At what share of Pb replaced by Sn is the density of Pb3SeS2 (I4/mmm) equal to 5.693 g/cm³, within 0.100 g/cm³? PBEsol calculations in the unnamed code give the answer. Runs are possible only at the following settings: 0, 16.7, 66.7, 83.3 and 100 %.

At 0 % the result is 7.933 g/cm³. Starting at the extreme setting left a value that is too high. Every remaining setting lies on one side. The next run uses 66.7 % and gives 6.452 g/cm³.

The step helped but not enough. Going further, to 100 %, gives 5.628 g/cm³. The result lies within the tolerance, so no further run is needed.

For reference, the runs above are listed here in the order they were done.

| share replaced (%) | density (g/cm³) |
|---|---|
| 0 | 7.933 |
| 66.7 | 6.452 |
| 100 | 5.628 |